Goal: among 10 crystals that contain aluminium, one with a longitudinal speed of sound of 5.37 km/s, within 0.06 km/s. The longitudinal speed of sound is calculated per candidate with PET-MAD-S 1.6+D3(BJ) in UPET.

The following table gives the known mean atomic mass for each candidate.

```
candidate     structure  mean atomic mass (u)
Al5Sb2P3            R3m                 47.14
Al3InSbAsP2        Pmm2                 56.80
Al3GaBiAs3          R3m                 73.05
Al2InAsP2          P3m1                 50.94
Al4BSb5            Imm2                 72.75
AlIn3SbAsP2        Pmm2                 78.76
AlIn6As7            R3m                 88.60
V4AlGaBi2O16         P1                 40.60
Al5Sb4As            I-4                 69.69
InAlSb2           P-4m2                 96.33
```

Within crystals that contain aluminium, earlier results show that the longitudinal speed of sound is mostly lower when the mean atomic mass is higher. Candidates are chosen with this in mind.

First we calculate Al4BSb5: the longitudinal speed of sound is 4.84 km/s. This is too low, so the next candidate has a lower mean atomic mass: Al3InSbAsP2, with 56.80 u. It gives 5.36 km/s. This is the crystal the search was looking for.